### Screening crystals of 5 elements for a target bulk modulus

This search examines 14 crystals of 5 elements for a bulk modulus of 43.7 GPa, with a tolerance of 2.0 GPa. Each candidate is calculated individually with PBE+D3(BJ), using the unnamed plane-wave code. Earlier calculations provide the mean nearest-neighbour distance for every candidate, as given in the following table.

```
candidate	mean nearest-neighbour distance (Å)
Al4B4AsP3N4 (P-6m2)	1.829
Al2GaTl3TeSe5 (Cm)	2.519
Al4B4As3PN4 (P-6m2)	1.850
Cd2Bi2BrClO4 (Pm)	2.275
ZrHf2TeSeS4 (Cm)	2.586
W2Mo2TeSe6S (P3m1)	2.528
TaNbW2Se4S4 (P-6m2)	2.500
AlGa2Tl3TeSe5 (Cm)	2.527
Al2GaInTeSe3 (Cm)	2.497
InBi2SbTe4S2 (Pm)	2.881
AlGaIn2TeSe3 (Cm)	2.590
Al2GaIn9Te3Se9 (P31m)	2.655
Zr2TiSnN4Cl4 (Fmm2)	2.201
SiGe2SnSe4S4 (Pm)	2.459
```

For crystals of 5 elements, earlier results indicate that the bulk modulus is mostly lower where the mean nearest-neighbour distance is larger. This trend is used to choose the next candidate.

For Al2GaInTeSe3, the first candidate, the bulk modulus comes out as 27.8 GPa. This is too low, so a crystal with a smaller mean nearest-neighbour distance is taken next. The choice is Cd2Bi2BrClO4, with a mean nearest-neighbour distance of 2.275 Å, and it gives 44.6 GPa. It is thus the crystal that was sought, and the search ends here.